At which strain along [010] under uniaxial stress does the mean nearest-neighbour distance of Si7Ge3 (Cm) reach 2.358 Å, within 0.001 Å? Calculations with Tersoff in LAMMPS 22 Jul 2025 answer the question. Calculations are available only at -2.4, -1.6, -0.8 and 0 %.

The calculation at 0 %, the first in the series, gives 2.367 Å. The value found up to this point is too high. Stretching a crystal usually moves its atoms apart, so the search moves to -1.6 %, where the result is 2.362 Å. Drawing a straight line through the last two results puts the target near -2.88 %. The run is made at -2.4 %, the nearest available setting, and gives 2.359 Å. The target is reached within the tolerance, and the search finishes here.